For BaTe (rock salt), we seek the uniaxial strain along z that brings the shortest interatomic distance to 3.447 Å, allowing a deviation of 0.005 Å. The values come from unnamed-code calculations with PBE. Calculations are available at -3, -2.5, -2, -0.5 and 0 % and at no other settings.

Starting at 0 % gives a value of 3.532 Å. With the current result too high, the next step follows from the fact that stretching a crystal usually moves its atoms apart. That step is −2 %, and its value is 3.462 Å.

A straight line through the last two runs reaches the target at about −2.43 %. The nearest available setting is −2.5 %, which gives 3.444 Å. The target of 3.447 Å is thereby met within the tolerance, after three runs in all.